The biaxial strain in the (0001) plane at which the minimum direct gap of SiC (R3m) reaches 4.076 eV, within 0.005 eV, is sought here by calculations with LAK in VASP. The crystal structures had previously been relaxed with r2SCAN. The settings considered here are restricted to 0, +1, +2 and +3 %.

At 0 %, a value of 4.096 eV is obtained.

Since the result at the outermost setting already exceeded the target, only settings on one side were left. The calculation was then repeated with +1 %, which gave 4.076 eV. This lies within the tolerance, and the search was concluded after two runs.